The aim is to find the pressure at which the minimum direct gap of Au2S (Pn-3m) reaches 2.05 eV, within 0.02 eV. This is determined by calculations with AM05 in VASP. Calculations are available only at the following settings: 0, 1.5, 3 and 6 GPa.

The search starts at 3 GPa, with a result of 1.89 eV. The result falls short of the target. To establish the direction, a second run is made at 6 GPa. It gives 1.74 eV.

The linear estimate from the last two runs is about -0.2 GPa. The run is made at 0 GPa, the nearest available setting, and gives 2.06 eV. The deviation from the target is within the tolerance. The search therefore ends.